**The density across crystals that contain titanium and a match to the target**

I went looking among 10 crystals that contain titanium for one with a density of 6.84 g/cm³ (tolerance 0.09 g/cm³), running the unnamed code with PBE on one candidate after another.

For guidance I used the known mean atomic mass of each candidate, given in this table.

```
candidate                  mean atomic mass (u)
Ti3Al (Cu3Au type)                           43
CaTiO3 (cubic perovskite)                    27
Ti2Al3N5 (R-3m)                              25
Ti2SnTe2 (I4/mmm)                            94
Ti4C3 (I4/mmm)                               33
NaTiB4 (P6/mmm)                              19
ZrTi3C4 (P4/mmm)                             35
TiC (zinc blende)                            30
Ti3S2 (R-3m)                                 42
LiTiH3 (I4/mcm)                              12
```

The choice was guided by earlier results on crystals that contain titanium: those with a higher mean atomic mass mostly also have a higher density.

The first candidate was Ti3Al. Its density is 4.26 g/cm³.

As the last result was too low, the search moved to a higher mean atomic mass and took Ti2SnTe2 (94 u), giving 6.86 g/cm³.

The calculation for Ti2SnTe2 gives 6.86 g/cm³, which meets the target. That was after two runs.